For Ga2AsP (P-4m2), we look for the biaxial strain in the (001) plane at which the band gap comes to 1.164 eV, within 0.010 eV. Each run is a calculation with LDA in SIESTA. Calculations are available only at the following settings: -3, -2, -1 and 0 %.

A first run at −2 % yields 1.006 eV.

This is too low, and a single run does not show which way to go. So a second run is made at −1 %. It gives 1.121 eV.

We are closer now, though not yet there, so we go on in the same direction to 0 %. This gives 1.164 eV.

That is close enough to 1.164 eV, and the search stops after three runs.

To summarize, the table that follows gives each run in turn, in the order in which they were made.

\begin{tabular}{lr}
\hline
strain (\%) & band gap (eV) \\
\hline
-2 & 1.006 \\
-1 & 1.121 \\
0 & 1.164 \\
\hline
\end{tabular}